**Setting the mean nearest-neighbour distance of ZrHfTi2Si8 (Cm) through the pressure**

The mean nearest-neighbour distance of ZrHfTi2Si8 (Cm) should reach 2.5246 Å, within 0.0020 Å. The pressure needed for this is found from PBE calculations in VASP. Calculations are available only at the following settings: 0, 2, 4, 6 and 8 GPa.

The run at 0 GPa comes first and gives 2.5381 Å. The result is too high, and because pressure usually brings the atoms closer together, the next setting is 2 GPa. It yields 2.5282 Å. The last step fell short of the target, so the search continues to 6 GPa, which gives 2.5103 Å. With the target between the values at 2 GPa and 6 GPa, the search moves to 4 GPa, which gives 2.5189 Å. The search ends without a setting that meets the target. The settings 2 GPa and 4 GPa are adjacent, and their results enclose 2.5246 Å, yet both lie outside the tolerance. Of the two, 2 GPa comes closest with 2.5282 Å. Interpolating linearly gives about 2.8 GPa.